Progress on finding the biaxial strain in the (100) plane that gives TaNbVN3 (Pm) the wanted strain normal to the plane

Our aim was to locate the biaxial strain in the (100) plane at which TaNbVN3 (Pm) has a strain normal to the plane of 0.706 %, allowing a deviation of 0.100 %, and we did this through a series of PBE calculations in VASP 6.6.1. Our runs are restricted to -2.4, -1.2, +1.2 and +2.4 %, which means any answer must come from among these points.

A first run at -2.4 % yielded 1.407 %.

The value obtained so far was too high, and since a crystal that is stretched in a plane usually gets thinner across it, the search moved to -1.2 %, which gave 0.707 %. That is close enough to the target of 0.706 %, and no further runs were needed.